Finding the strain along [110] under uniaxial stress that sets the volume per atom of ScN (rock salt)

Worked exercise: using LDA in SIESTA 5.4.2, determine the strain along [110] under uniaxial stress for which the volume per atom of ScN (rock salt) equals 10.73 Å³ to within 0.01 Å³. Only the settings -2.4, -1.6, -0.8 and 0 % can be computed. Intermediate values are not available.

The opening run is made at 0 %, and it returns 10.89 Å³.

As the current value is too high and stretching a crystal usually gives it more volume, the search moves to -1.6 %. This gives 10.78 Å³.

The straight line through the last pair of points crosses the target at about -2.33 %, so the next run is at -2.4 %, the nearest setting. It yields 10.73 Å³.

This meets the target of 10.73 Å³ within the tolerance, and the search ends after three runs.